The question is which of 10 crystals that contain manganese has a maximum zone-centre phonon frequency without LO shift of 288.3 cm⁻¹, within 10.0 cm⁻¹. The maximum zone-centre phonon frequency without LO shift is calculated for one candidate at a time with MACE-MPA-0 in MACE 0.3.16. Known values of mean atomic mass for all candidates are given in the following table.

| candidate | structure | mean atomic mass (u) |
|---|---|---|
| La2MnAlO6 | C2/m | 46 |
| MgMn2Ir | Ama2 | 82 |
| Mn6AuIr | P-6m2 | 90 |
| MnCdO2 | R3m | 50 |
| ScMnCo | Amm2 | 53 |
| Mn5Fe3Co4 | Pmmm | 56 |
| MnNiRuGe | F-43m | 72 |
| Mn3Si | P6_3/mmc | 48 |
| Mg4MnO5 | I4/mmm | 23 |
| MnFeNi3Pd3 | P2/m | 76 |

For crystals that contain manganese, earlier results indicate that the maximum zone-centre phonon frequency without LO shift is mostly lower when the mean atomic mass is higher. This trend was applied when selecting candidates. For Mn6AuIr, the first candidate, a maximum zone-centre phonon frequency without LO shift of 199.7 cm⁻¹ is calculated. The result is below the target. MnFeNi3Pd3, whose mean atomic mass is lower (76 u), is calculated next, and 241.1 cm⁻¹ is obtained. Fitting a straight line to the last two results gives a mean atomic mass of about 60 u. So Mn5Fe3Co4 is next, at 56 u. Its result is 203.8 cm⁻¹. For Mn5Fe3Co4, the value moved away from the target, contrary to the rule of thumb. The mean atomic mass is therefore not the only factor, and the search goes on. With the result below the target, La2MnAlO6 is calculated next, as its mean atomic mass of 46 u is lower. This yields 612.0 cm⁻¹. The linear estimate from the last two results is a mean atomic mass of about 54 u. The remaining candidate nearest to that is ScMnCo, at 53 u, and it gave 284.7 cm⁻¹. Since the result lies within the tolerance of the target, the search among the crystals is ended here, after five runs.